# Dependence of the density of Co3Sn2TeSe (R3m) on biaxial strain in the (10-10) plane

A target density of 8.639 g/cm³, with a tolerance of 0.020 g/cm³, is set for Co3Sn2TeSe (R3m). The required biaxial strain in the (10-10) plane is located by calculations with PET-OMat-S in UPET 0.3.1. Runs are restricted to -4.5, -3, -1.5 and 0 %.

A value of 8.242 g/cm³ results from the initial run at 0 %. The value obtained so far is too low. Since stretching a crystal usually lowers its density, -1.5 % was run next, and 8.385 g/cm³ was obtained. A linear estimate from the last two runs places the target at about -4.2 %. The run is made at -4.5 %, the nearest available setting, and gives 8.648 g/cm³. With this, 8.639 g/cm³ is reached within the tolerance, and no further setting is tried.